Among 9 crystals that contain selenium, we seek one whose band gap is 1.10 eV, to within 0.05 eV. Runs in Quantum ESPRESSO with PBEsol give the band gap candidate by candidate. A prior relaxation with r2SCAN+D3(BJ) supplies the structures used here.

For every candidate, the mean atomic mass is known in advance:

| candidate | structure | mean atomic mass (u) |
|---|---|---|
| Al3InSe4 | P1 | 64 |
| AlIn3Se4 | P1 | 86 |
| Hf2PtTe2Se4 | P3m1 | 125 |
| In4Se3S | P3m1 | 91 |
| CdSe | zinc blende | 96 |
| CdSe | rock salt | 96 |
| AlInSe2 | Cm | 75 |
| CdSe | NiAs type | 96 |
| ZrSnSe2S2 | P3m1 | 72 |

For crystals that contain selenium, earlier results link a higher mean atomic mass to a smaller band gap in most cases. The search uses this to pick candidates.

For AlInSe2, the first candidate, the calculation gives 1.44 eV.

That is too high, so the next candidate has a higher mean atomic mass: In4Se3S, at 91 u. It gives 0.41 eV.

A linear estimate points to a mean atomic mass of roughly 80 u. The closest remaining candidate is AlIn3Se4, with 86 u. It yields 1.13 eV.

The result matches the target of 1.10 eV within the tolerance. This is the crystal the search looks for.